Search among films that contain thorium for a given density of states near the Fermi level

Using PBEsol in the unnamed code, the density of states near the Fermi level is calculated for candidates from 12 films that contain thorium in turn until one lies within 0.030 states/eV per atom of 0.968 states/eV per atom.

The table lists the mean nearest-neighbour distance of each candidate, taken from earlier calculations.

| candidate | crystal structure | film | mean nearest-neighbour distance (Å) |
|---|---|---|---|
| ThSb2(100) | P4/nmm | 6.5 Å | 3.0888 |
| ThOs2Si2(100) | I4/mmm | 6.3 Å | 2.5177 |
| Th2Co3NiAs4(100) | – | 8 Å, Ni at the surface | 2.4173 |
| Th2Ag(101) | – | 9 Å, Ag at the surface | 3.0379 |
| ThFe2Si2(100) | I4/mmm | 4.0 Å | 2.3723 |
| Th2Al(101) | I4/mcm | 11.2 Å | 3.0290 |
| ThSb(001) | rock salt | 12.6 Å | 3.1195 |
| Th2AlCu3(10-11) | – | 10 Å, Al at the surface | 2.6420 |
| Th2CoN3(100) | Immm | 7.0 Å | 2.0661 |
| ThGe2(110) | I4_1/amd | 7.1 Å | 2.7139 |
| ThPd(001) | Pnma | 14.5 Å | 2.8908 |
| Th5Ni4Pd6Si10(100) | – | 10 Å, Ni at the surface | 2.4753 |

In earlier results for films that contain thorium, the mean nearest-neighbour distance and the density of states near the Fermi level mostly rise together: a larger mean nearest-neighbour distance comes with a higher density of states near the Fermi level. This is used to select candidates.

For the first candidate, Th2AlCu3(10-11), the density of states near the Fermi level comes out as 0.733 states/eV per atom. To bring the value up, ThPd(001) is calculated next, with a larger mean nearest-neighbour distance of 2.8908 Å. It yields 0.976 states/eV per atom. This is within the tolerance. The search ends after two runs with this crystal.